Question: what share of Si replaced by Ge gives W2MoSi6 (C222) a mean nearest-neighbour distance of 2.6114 Å, within 0.0040 Å? Runs at several settings with PBEsol in GPAW 26.7.0 answer it. Possible runs are restricted to the settings 0, 33.3, 50, 83.3 and 100 %.

The first run, at 50 %, gives 2.5997 Å.

The result lies below the target. To find the direction, a second point is calculated at 83.3 %. It gives 2.6088 Å.

The result falls within the tolerance. No further runs are needed.